# The biaxial strain in the (001) plane that gives Si2Ge3SnN8 (Imm2) a chosen in-plane stress

For Si2Ge3SnN8 (Imm2), the aim is to locate the biaxial strain in the (001) plane at which the in-plane stress equals −7.7 GPa within 0.8 GPa. The runs below were done with PBEsol in GPAW. Calculations for this entry are available only at -2, -1, +1 and +2 %.

At −1 %, the starting point, the calculation yields −3.9 GPa. Given that more stretching needs more tensile stress, a result that is too high calls for a move toward −2 %. The run there gives −8.1 GPa. This meets the target of −7.7 GPa within the tolerance, and the search is complete.